# Determination of the pressure that yields a prescribed effective hole mass in H3SeC4 (P2_1/c)

Calculations with LDA in GPAW are used to find the pressure for which H3SeC4 (P2_1/c) attains an effective hole mass of 2.3 mₑ, to within 0.1 mₑ. The geometries used here had been obtained beforehand by relaxation with HSE06+D3. The settings considered here are restricted to 0, 1, 2, 3 and 4 GPa.

The search is begun at 0 GPa, where 2.9 mₑ is found. Since the result at the outermost setting already exceeded the target, only settings on one side were left. The calculation was then repeated with 1 GPa, which gave 2.3 mₑ. The result is therefore sufficiently close to the target of 2.3 mₑ, and no further runs were needed.